We look for a bulk modulus of 29.0 GPa, within 7.0 GPa, among 13 crystals of space group P4/mmm that contain lanthanum. Each candidate is calculated separately. The method is PBEsol, the program Quantum ESPRESSO. For each candidate, earlier calculations provide the volume per atom. The following table collects them.

| candidate | volume per atom (Å³) |
|---|---|
| SrLa | 41.315 |
| CaLa | 37.057 |
| La2SeS | 25.902 |
| LaScAs2 | 24.634 |
| La2ScAlO6 | 11.858 |
| La2PSe | 26.933 |
| LaSc2S4I | 29.724 |
| KLaTi2O6 | 11.774 |
| LaPdPb2 | 25.081 |
| LiLa | 27.882 |
| La2AsP | 27.633 |
| LaSnPb2 | 28.206 |
| LaYS2 | 22.523 |

Earlier results hold a useful hint for crystals of space group P4/mmm that contain lanthanum. Those with a larger volume per atom tend to have a lower bulk modulus. So the volume per atom guides the search.

First we calculate La2ScAlO6. Its bulk modulus is 186.8 GPa.

This lies above the target. So we move to a larger volume per atom. CaLa has 37.057 Å³ and gives 24.1 GPa.

The result is close enough to 29.0 GPa, and the search stops here.